The question in this part is which of 12 single layers has an electron affinity of 4.19 eV, within 0.07 eV, where the electron affinity is calculated for one candidate at a time with rSCAN in VASP. These calculations start from crystal structures which had been relaxed with r2SCAN beforehand. For each of the candidates, the band gap had already been calculated previously, and the values are listed below.

\begin{tabular}{lr}
\hline
candidate & band gap (eV) \\
\hline
BiSbBr2O2 & 2.1 \\
ZrSn2Se6 & 0.6 \\
Zn3SiPb2Cl18 & 1.8 \\
AsTeCl & 2.1 \\
SbBrO & 2.0 \\
GaIn5Te6 & 1.7 \\
Bi2Sb4Se9 & 0.8 \\
ZnSiCl6 & 4.4 \\
BiBrO & 2.8 \\
Bi2Sb4Te9 & 0.9 \\
ZrSn2Se5S & 0.7 \\
GaTeCl & 2.7 \\
\hline
\end{tabular}

Earlier results for single layers show that those with a larger band gap mostly have a smaller electron affinity, and this trend was used to guide the choice of candidates. I started with ZrSn2Se5S, and its electron affinity comes out as 5.67 eV. Since the result is too high, I chose a crystal with a larger band gap next, namely GaTeCl (2.7 eV), and it gives 4.24 eV. This is close enough to the target of 4.19 eV, so this crystal is the one that was sought, found after two runs.